To find the pressure that brings the minimum direct gap of Li2WSnO6 (P4/m) to 2.62 eV within 0.01 eV, runs with PBEsol in Quantum ESPRESSO are made at several settings. Runs could be performed at 0, 2.5, 5 and 10 GPa and at no other settings.

Starting at 0 GPa, the value obtained is 2.47 eV. With the first run placed at the extreme end of the range and its result too low, the search could only move in one direction. 2.5 GPa was therefore tried next, giving 2.52 eV. The direction was right, the distance not. At 10 GPa, further along, the value is 2.62 eV. That result is within the tolerance, and no further runs were needed.